Our target is a change in volume per atom of -6.29 % for TaVS5 (I4mm), within 0.30 %. We vary the pressure and calculate each setting with PET-OMat-S in UPET 0.3.1. We restrict the search to 1, 2, 3 and 4 GPa, since the setup allows runs at these settings only.

The first run, at 4 GPa, gives -8.67 %. At the outermost setting the first run gives a value that is too low. The remaining candidates all lie on one side, and the next run, with 3 GPa, gives -6.37 %. The value is close enough to -6.29 %, so no further runs follow.